To find the biaxial strain in the (0001) plane that brings the strain normal to the plane of Ge2Sb2Te5 (P-3m1) to 0.41 % (within 0.10 %), I ran a series of rev-vdW-DF2 calculations with Quantum ESPRESSO. Only the following settings are available for the runs: -1, -0.5, +0.5 and +1 %.

The first run, at +1 %, gives −1.01 %. The value so far is too low. Since a crystal that is stretched in a plane usually gets thinner across it, the next setting to try is +0.5 %, and that gives −0.52 %. Fitting a straight line to the last two runs suggests −0.45 %. The closest setting on offer is −0.5 %, and the result is 0.48 %. That is within the tolerance, so the search stops here.